Here is how I looked for the biaxial strain in the (001) plane that brings the strain normal to the plane of AlGa4InSb6 (Cm) to -1.2 %, within 0.2 %. All runs used LDA in CP2K. Keep in mind that the calculations can only be done at -3, -1.5, +1.5 and +3 %.

I started at +3 %, which gave -2.3 %. With the current value too low, and given that a crystal that is stretched in a plane usually gets thinner across it, the sensible next step was +1.5 %. It produced -1.1 %. That was close enough, so the search ended after two runs.